We require a crystal, from 14 crystals of space group R3m that contain carbon, whose formation energy is −0.42 eV/atom (tolerance 0.08 eV/atom). Each candidate is calculated in turn with the unnamed code at the r2SCAN level. Earlier calculations give the following values of volume per atom for the candidates.

```
candidate,volume per atom (Å³)
Si3C,14.709
Hf4TiC2N3,11.576
HfWMoC2,12.639
TaVWC2,11.436
In2CS,20.952
ZrVSiC,13.905
Ti2Si3Sn2C3,15.540
TiWC,12.621
HfTi3CN3,10.221
TiTaC,13.519
Zr2Si3Sn2C3,17.307
Hf2Si3Sn2C3,16.350
TaC,13.920
TaNbVC2,11.946
```

Earlier results for crystals of space group R3m that contain carbon show that those with a larger volume per atom mostly have a higher formation energy. This guides the choice of candidates.

First candidate: TaC, giving a formation energy of −0.22 eV/atom. Being too high, this points towards a smaller volume per atom. The candidate HfWMoC2, with a volume per atom of 12.639 Å³, gives −0.25 eV/atom. The value exceeds the target. We therefore moved to TaNbVC2, whose volume per atom is smaller at 11.946 Å³, and obtained −0.64 eV/atom. The last two results, joined by a straight line, point to a volume per atom of about 12.337 Å³. TiWC, with 12.621 Å³, is the closest remaining candidate and gives −0.44 eV/atom. This is the crystal sought, and the search ends after four runs.